The aim is to find the strain along [110] under uniaxial stress at which Ba3Ti2TaO9 (P4/mmm) has a volume per atom of 13.56 Å³, to within 0.01 Å³. Calculations were carried out with PBE in VASP. Runs can be carried out at -1, 0, +1 and +2 % and at no other settings.

The value obtained at -1 %, the starting point, is 13.50 Å³.
The result up to this point is too low. Given that stretching a crystal usually gives it more volume, the setting 0 % is taken next, and it gives 13.56 Å³.
This agrees with the target of 13.56 Å³ within the tolerance, and the search ends after two runs.